Tuning the pressure to reach a chosen mean nearest-neighbour distance for Cs2SnCl6 (Fm-3m)

Task: find the pressure that gave Cs2SnCl6 (Fm-3m) a mean nearest-neighbour distance of 2.6567 Å, to within 0.0030 Å. The calculations were done with PBEsol in Quantum ESPRESSO 7.5. Only 0, 1.5, 3, 4.5 and 6 GPa were open to calculation, so the answer had to be chosen from among these values.

The search started with a run at 0 GPa, which gave 2.7195 Å.

Given a value that was too high, and given that pressure usually brings the atoms closer together, the search moved to 3 GPa. The calculation returned 2.6645 Å.

The last step went the right way but not far enough, so the next run was made further on, at 4.5 GPa. It gave 2.6471 Å.

No setting met the target. The results for 3 GPa and 4.5 GPa, two neighbouring settings, bracketed 2.6567 Å, but both lay outside the tolerance. The nearest was 3 GPa at 2.6645 Å, and linear interpolation between them put the target at roughly 3.7 GPa.